A wanted band gap for ZrSnSeS3 (P3m1), reached by changing the pressure

At which pressure does the band gap of ZrSnSeS3 (P3m1) come to 0.221 eV? The tolerance is 0.009 eV. Runs are done with LDA (VWN) in FLEUR. The crystal structures were relaxed beforehand with PBE+D3(BJ). The available settings are 0, 1.5, 3 and 4.5 GPa. No others can be run.

The search starts at 0 GPa, which gives 0.340 eV. Run one was at an extreme setting. The value was above the target. Only one direction is left to search. 1.5 GPa was tried next. Result: 0.282 eV.

A straight line through the last two runs reaches the target at about 3.1 GPa. The nearest available setting is 3 GPa. It gives 0.223 eV. This is close enough. The search is complete after three runs.